### Adjustment of the lattice parameter b of Ba2ZrTiO6 (Pmm2) by variation of the pressure

For Ba2ZrTiO6 (Pmm2), the pressure is to be found at which the lattice parameter b comes to 8.1444 Å, with a tolerance of 0.0060 Å. The runs are done with PBE in SIESTA 5.4.2. Runs may be carried out at 0, 2, 4 and 6 GPa, and at no other settings.

The first run is made at 2 GPa, and 8.1556 Å is obtained.

Because pressure usually shortens the lattice parameters, a value that is too high indicates on which side the next setting should lie. The setting 4 GPa was taken and yielded 8.1279 Å. Between the neighbouring settings 2 GPa and 4 GPa the target of 8.1444 Å is crossed, yet neither result falls within the tolerance. The best result, 8.1556 Å, was obtained at 2 GPa. If a straight line is drawn between the two results, 8.1444 Å is reached at about 2.8 GPa.